Out of 8 crystals of four elements, which one has an effective electron mass of 0.60 mₑ, within 0.02 mₑ? We calculate effective electron mass one candidate at a time with vdW-DF-cx in VASP 6.6.1. The structures themselves were relaxed beforehand with r2SCAN. Earlier calculations give us the minimum direct gap for each candidate, listed here:

```
candidate   structure  minimum direct gap (eV)
AlCd2AgSe4      I-42m                    0.744
Ba3HfGeO7        I4mm                    2.823
Zn2AlAgTe4      I-42m                    1.018
BaCaTi2O6       Fm-3m                    1.813
BaSn2PbO6      P4/mmm                    1.827
YScIn2N4           Cm                    1.222
Ca3HfGeO7        I4mm                    3.436
Ca2AlAgTe4      I-42m                    1.764
```

Here's a helpful pattern: among crystals of four elements, the minimum direct gap and the effective electron mass tend to rise together. A larger minimum direct gap mostly means a larger effective electron mass. Starting with Zn2AlAgTe4, the result is 0.09 mₑ. Too low. Next is Ba3HfGeO7, whose minimum direct gap is larger at 2.823 eV, and it gives 0.60 mₑ. That does it: Ba3HfGeO7 gives 0.60 mₑ, which meets the target of 0.60 mₑ after two runs.